We want to know at which pressure the density of TaNbC2 (P-6m2) reaches 11.60 g/cm³, within 0.03 g/cm³. We answer this with PBEsol calculations in VASP. Runs are available at 0, 5, 10 and 20 GPa and at no other settings.

A first calculation at 0 GPa returns 11.28 g/cm³. The value obtained so far is too low. Since pressure raises the density, the next run uses 10 GPa, which gives 11.61 g/cm³. This is within the tolerance, so the search is complete. An interpolation between the runs suggests that the value would be exactly 11.60 g/cm³ at about 9.70 GPa.